**Finding the strain along [1-100] under uniaxial stress at which HfTiN2 (P-6m2) reaches a target Fermi velocity**

The aim of this part is to find the strain along [1-100] under uniaxial stress at which the Fermi velocity of HfTiN2 (P-6m2) reaches 4.16 ×10⁵ m/s, to within 0.01 ×10⁵ m/s, using PBEsol calculations in VASP. Only the settings -1, 0, +1 and +2 % were available for the runs.

The first run, at 0 %, gives 4.25 ×10⁵ m/s. Since the value is too high and a single run cannot tell which direction to move in, a second run at +2 % was needed, and it gives 4.16 ×10⁵ m/s. This meets the target of 4.16 ×10⁵ m/s within the tolerance, which brought the search to an end.